Question: at what biaxial strain in the (0001) plane is the maximum zone-centre phonon frequency without LO shift of HfSe2 (CdI2 type) equal to 211.6 cm⁻¹, within 1.0 cm⁻¹? Method: PBE+D3(BJ) calculations with VASP. Only the settings -3, -1.5, 0, +1.5 and +3 % are available for runs.

A first run at +3 % gives 203.5 cm⁻¹. The first result, taken at an end of the range, was too low. That leaves settings on one side only, so we go on with 0 %, which yields 219.1 cm⁻¹. A straight line through the last two runs reaches the target at about +1.4 %. The nearest available setting is +1.5 %, which gives 211.4 cm⁻¹. That is close enough to 211.6 cm⁻¹, so we stop.